Calculations with LDA in VASP 6.6.1 are used to find at which biaxial strain in the (10-10) plane the effective hole mass of KLaO2 (R-3m) equals 1.571 mₑ, within 0.005 mₑ. Calculations are available only at 0, +1.2, +2.4 and +3.6 %.

The calculation at 0 %, the first in the series, gives 1.501 mₑ. At the first setting, which lies at the edge of the range, the value was too low. The search continues on the only side left, with +2.4 %, and the result is 1.570 mₑ. The result is within the tolerance, and with that the search is complete after two runs.